We have 11 crystals that contain tungsten and want the one whose density of states near the Fermi level is 0.30 states/eV per atom, within 0.03 states/eV per atom. Each candidate gets its own LDA calculation in SIESTA, one after another.

For every candidate the mean atomic mass is already known, and here it is:

```
candidate  structure  mean atomic mass (u)
Hf2NbWC4        C2/m                 85.22
Nb3W           Fm-3m                115.64
WB              Cmcm                 97.33
Nb2WMo2         C2/m                112.31
HfWSi4          C2/m                 79.11
TiAl2W          Cmmm                 71.42
NiW2        fluorite                142.12
CoPtW2          Pmm2                155.42
TaWC2           C2/m                 97.20
WP              Pnma                107.41
Nb2WCN2         Immm                 68.28
```

Earlier results for crystals that contain tungsten show that a higher mean atomic mass mostly goes with a higher density of states near the Fermi level, and we use that to pick the next candidate.

The first calculation is for Nb2WMo2, and the result is 0.52 states/eV per atom. The result is too high, so a crystal with a lower mean atomic mass comes next: TaWC2, with a mean atomic mass of 97.20 u. It gives 0.34 states/eV per atom. The value lies above the target. A crystal with a lower mean atomic mass should help, so Hf2NbWC4 (85.22 u) is next, giving 0.31 states/eV per atom. This is the one we wanted, and the search ends after three runs.